Which of 9 crystals of four elements has a minimum direct gap of 1.092 eV, within 0.040 eV? We calculated the minimum direct gap with MS2 in GPAW 26.7.0, one candidate at a time. These calculations were performed on structures relaxed earlier with rev-vdW-DF2.

The candidates and their previously known mean atomic mass are as follows.

| candidate | mean atomic mass (u) |
|---|---|
| WSiAs2O8 (Pm) | 40.8 |
| WMo3Te7Se (P3m1) | 120.3 |
| GeBi2Sb2Te7 (P-3m1) | 135.6 |
| Pb4TeSeS2 (Pm) | 137.4 |
| WMo3Te4S4 (Pm) | 92.5 |
| WMoTe3Se (P3m1) | 123.6 |
| Pb4TeSe2S (Pm) | 143.3 |
| ZnSnSeS (R3m) | 73.8 |
| WMoTe2Se2 (P3m1) | 115.5 |

Among crystals of four elements, a higher mean atomic mass has mostly been found together with a smaller minimum direct gap in earlier results, and the selection of candidates was guided accordingly. The calculation for WSiAs2O8, taken first, gives 2.290 eV. The value lies above the target. The next candidate, WMoTe2Se2, has a higher mean atomic mass of 115.5 u and gives 1.119 eV. This crystal thus satisfies the target of 1.092 eV within the tolerance and is the one sought.